Finding the pressure at which TiNi2Sn (Heusler) reaches the wanted change in volume per atom

At which pressure does the change in volume per atom of TiNi2Sn (Heusler) come to −2.80 %, within 0.10 %? We answer this with LDA calculations in CP2K 2026.2. Calculations can be run at 2, 4, 6 and 8 GPa and at no other settings.

At 2 GPa, the first run gives −1.01 %. Since the first run, at an extreme setting, came out too high, settings on only one side are left. Next: 6 GPa, giving −2.87 %. The result meets the target of −2.80 % within tolerance, and the search is complete.